Among 11 crystals of space group C2/m that contain oxygen, we look for a band gap of 0.638 eV, within 0.100 eV, and run r2SCAN+rVV10 in the unnamed plane-wave code on one candidate at a time. We take the crystal structures as relaxed with r2SCAN and do not relax them again.

Each candidate comes with a known mean atomic mass, listed below.

| candidate | mean atomic mass (u) |
|---|---|
| NbGaO4 | 37.77 |
| Bi4PIO4 | 105.78 |
| GaIn2Cu3O6 | 48.83 |
| Mg4NiO5 | 23.59 |
| AlIn2Cu3O6 | 45.27 |
| LuNbO4 | 55.31 |
| Na2CoSnO4 | 35.95 |
| ScIn2Cu3O6 | 46.77 |
| Sr2NiTeO6 | 45.75 |
| In4PIO4 | 68.11 |
| Y4PIO4 | 57.75 |

Among crystals of space group C2/m that contain oxygen, a higher mean atomic mass mostly goes with a smaller band gap, according to earlier results. The search uses this to pick the next candidate.

The search starts with Sr2NiTeO6 and yields 1.536 eV.

Too high. The next candidate, Y4PIO4, has a higher mean atomic mass (57.75 u) and yields 0.581 eV.

This crystal is the one the search looks for, so it ends here.